Here the pressure is varied until the band gap of ZrHfC2O8 (I-4m2) lies within 0.006 eV of 6.603 eV. Every run uses HSE06@PBE and the program GPAW 26.7.0. All geometries were taken from earlier relaxations with PBEsol. It should be borne in mind that the computations are limited to 0, 1.5, 3 and 6 GPa.

A first calculation at 0 GPa yields 6.486 eV. With the first run made at a limit of the range and its value too low, settings on only one side are left for consideration. 1.5 GPa is selected next. The result is 6.516 eV. The straight line through the last pair of points crosses the target at about 5.8 GPa, so the next run is at 6 GPa, the nearest setting. It yields 6.604 eV. The value is now close enough to 6.603 eV, and no further runs are needed.